Candidates: 10 crystals that contain lanthanum. The band gap of each is calculated in turn with revTPSS in VASP until one reaches 3.006 eV within 0.100 eV. For each candidate, formation energy is already available from earlier calculations:

```
candidate          formation energy (eV/atom)
Sr2LaNbO6 (I4/m)                        -2.93
LaScAl2O6 (P-3m1)                       -3.12
LaYSb2 (P4/mmm)                         -1.24
LaIr5 (P6/mmm)                          -0.19
LaRu3Si2 (P6/mmm)                       -0.65
LaLuAl2O6 (P-3m1)                       -3.17
LaScB2S6 (R-3)                          -1.17
La2CdS4 (spinel)                        -1.65
LaPd5 (P6/mmm)                          -0.51
KLaTi2O6 (P4/mmm)                       -3.09
```

Within crystals that contain lanthanum, earlier results link a higher formation energy to a smaller band gap in most cases. The selection relies on this. LaIr5 is calculated first. Its band gap is 0.000 eV. Since the value falls short of the target, Sr2LaNbO6 is chosen next for its lower formation energy of -2.93 eV/atom. Result: 3.034 eV. This crystal satisfies the requirement, so no further candidates are checked. Total: two runs.